Searching crystals that contain antimony for a target density

The aim is to find, among 13 crystals that contain antimony, one whose density is 10.643 g/cm³ to within 0.200 g/cm³. Each candidate is calculated in turn with PBEsol, using VASP. Below is the mean atomic mass for all candidates, known before the search starts.

```
candidate             mean atomic mass (u)
TaBi2SbO8 (Cm)                        70.7
AlInSbN (P3m1)                        69.4
Ga4In4Bi3SbAs4 (R3m)                 111.7
Al6SbAs3P2 (P31m)                     47.5
Al2GaSbAs2N2 (P3m1)                   52.9
Zn3Sb2O8 (P2_1/c)                     43.7
Pt4SbAs7 (R3)                        118.9
Ga3SbPN (Cm)                          62.7
Al3GaIn2Sb5As (Cm)                    88.7
CaCeSbO (P4/nmm)                      79.5
Mn2Co4PbSb (P4/mmm)                   84.3
Ga3B2Sb5 (R3m)                        84.0
GaIn6SbAs6 (R3m)                      95.0
```

To pick the next candidate, it helps that in earlier results for crystals that contain antimony, those with a higher mean atomic mass mostly had a higher density. First up is GaIn6SbAs6, with a density of 5.576 g/cm³. That is too low, so a crystal with a higher mean atomic mass is next: Pt4SbAs7, whose mean atomic mass is 118.9 u. It gives 10.704 g/cm³. That matches the target of 10.643 g/cm³, and the search ends after two runs.